At what biaxial strain in the (001) plane does Sr2HfSnO6 (I4/m) reach a band gap of 6.39 eV, within 0.05 eV? To find out, I run calculations with HSE06@PBE in GPAW. These calculations start from structures relaxed earlier with PBEsol. The setup allows runs at -3, -1.5, 0, +1.5 and +3 %, with no settings in between or beyond these.

Starting at 0 %, the calculation gives 5.97 eV.

The result lies below the target, and the direction is not yet known. A run at +1.5 % gives 5.74 eV.

From the last two runs, a linear estimate gives -2.7 %. The closest setting available is -3 %, and it gives 6.41 eV.

The target of 6.39 eV is now met within the tolerance, so the search ends after three runs.